This search determines which of 12 crystals of space group R3m reaches a mean nearest-neighbour distance of 2.69 Å within 0.03 Å. The mean nearest-neighbour distance is obtained with PBEsol in VASP, for one candidate per run.

Each candidate is listed with its mean atomic mass, which does not need to be calculated.

| candidate | mean atomic mass (u) |
|---|---|
| Mg5Zn3Se7S | 56.41 |
| Ag3Au3Sb2 | 144.75 |
| Lu2CoPtSb2 | 141.25 |
| Y4GaN5 | 49.54 |
| Bi3As5 | 125.19 |
| ZrHf2Ti2O10 | 46.93 |
| Zn4Se3S | 66.31 |
| LaLuB6C6 | 32.20 |
| GeSnSeS | 75.59 |
| Cd3HgTe4 | 131.03 |
| Ga6InSb5P2 | 85.99 |
| ZrNb3WC5 | 61.38 |

The choice is guided by earlier results for crystals of space group R3m: in these, the mean nearest-neighbour distance is mostly larger where the mean atomic mass is higher.

For Zn4Se3S, the first crystal calculated, the mean nearest-neighbour distance comes out as 2.39 Å. Below target. Selecting a higher mean atomic mass: Ga6InSb5P2, mean atomic mass 85.99 u, result 2.54 Å. Since the value falls short of the target, the search moves to a higher mean atomic mass. Cd3HgTe4, at 131.03 u, gives 2.81 Å. The value is too high. Bi3As5, with its lower mean atomic mass of 125.19 u, is calculated next and yields 2.67 Å. This crystal meets the criterion, which concludes the search.